## The shear modulus of crystals that contain phosphorus and the search for a wanted value

Among 8 crystals that contain phosphorus, we look for one whose shear modulus comes to 35.74 GPa within 0.80 GPa, calculating the shear modulus with MACE-MPA-0+D3(BJ) in MACE 0.3.16 for one candidate after another. Previous calculations have already established the formation energy of the candidates, and these values are listed here.

```
candidate,structure,formation energy (eV/atom)
In8As7P,I-42m,-0.184
Be2SiGeAs3P,P1,-0.212
Zn3In3AsP2Te3,Cm,-0.284
Ga4InAs2P3,R3m,-0.301
P2Te2Se,R-3m,0.113
AlGaPN,P3m1,-0.494
Hg2GeSnAs3P,P1,0.061
Al6SbAs3P2,Cm,-0.406
```

Earlier results for crystals that contain phosphorus show that those with a higher formation energy mostly have a lower shear modulus. This guides the choice among the candidates.

1. We begin with AlGaPN, for which the calculation gives 40.94 GPa.
2. To bring the result down, a crystal with a higher formation energy is chosen, namely Al6SbAs3P2 at -0.406 eV/atom, and it yields 36.40 GPa.

With this value inside the tolerance, the crystal in question has been found.